Among 10 crystals of space group P4/nmm that contain fluorine, a crystal with a volume per atom of 18.18 Å³, within 0.40 Å³, was sought. Candidates were calculated one after another with r2SCAN in the unnamed plane-wave code.

The table below gives the mean atomic mass of every candidate, which was known beforehand.

| candidate | mean atomic mass (u) |
|---|---|
| SrCuSeF | 62.3 |
| MnPbPF | 78.0 |
| PbIF | 117.7 |
| BaCdBiF | 119.4 |
| BaClF | 63.9 |
| CaCdBiF | 95.1 |
| CaMnPF | 36.2 |
| SrCuTeF | 74.4 |
| LaOF | 58.0 |
| PbClF | 87.2 |

Previous results for crystals of space group P4/nmm that contain fluorine indicated that the mean atomic mass and the volume per atom mostly rose together, with a higher mean atomic mass usually meaning a larger volume per atom. This informed the selection.

For the first candidate, PbClF, the calculation gave a volume per atom of 20.42 Å³. Since the result was too high, the next candidate was chosen with a lower mean atomic mass. This was SrCuTeF (74.4 u), which gave 20.68 Å³. The calculation for SrCuTeF did not follow the rule of thumb and led away from the target, so the mean atomic mass was not the only factor. Further candidates were then tried. Since the result was too high, the next candidate was chosen with a lower mean atomic mass. This was SrCuSeF (62.3 u), which gave 18.13 Å³. This crystal therefore matched the target of 18.18 Å³, and the search was complete after three runs.